# Picking a crystal by its formation energy among crystals that contain rubidium

Target: a formation energy of −1.99 eV/atom, with a tolerance of 0.09 eV/atom, from a pool of 11 crystals that contain rubidium. We calculate candidates one by one with MACE-MPA-0 in MACE. We already have the volume per atom for all candidates from earlier calculations. Here they are.

| candidate | volume per atom (Å³) |
|---|---|
| RbNbO3 (Amm2) | 14.60 |
| RbKInCuCl6 (R-3m) | 26.66 |
| Rb6IClO2 (P4/mmm) | 34.39 |
| Rb3Sr (Cu3Au type) | 81.29 |
| Rb3KPd6Te8 (C2) | 31.71 |
| RbYb2TlSe2S2 (R3m) | 27.94 |
| RbAlGeO4 (P6_3) | 16.72 |
| Rb2MnAuCl6 (P-3m1) | 28.73 |
| RbLuSO (R3m) | 20.99 |
| RbAlCuN2 (P-4m2) | 16.94 |
| RbKNb2O6 (R3m) | 14.07 |

Among crystals that contain rubidium, a larger volume per atom has mostly gone with a higher formation energy in earlier results. That guides which candidate we try. For RbYb2TlSe2S2, the first candidate, the formation energy is −1.22 eV/atom. Too high, which points to a smaller volume per atom. RbKNb2O6, at 14.07 Å³, gives −2.56 eV/atom. A linear estimate through the last two points suggests a volume per atom near 19.97 Å³. RbLuSO, with 20.99 Å³, is the nearest candidate left, and it gives −2.27 eV/atom. From the last two results, a straight line gives a volume per atom of about 27.67 Å³. Closest among the rest is RbKInCuCl6 at 26.66 Å³, which gives −1.43 eV/atom. Look at the interval first. The rule and the results put the wanted volume per atom between 20.99 Å³ and 26.66 Å³. Then look at what is still untried: none of it lands in that interval. That leaves RbLuSO as the closest result, at −2.27 eV/atom, after four runs.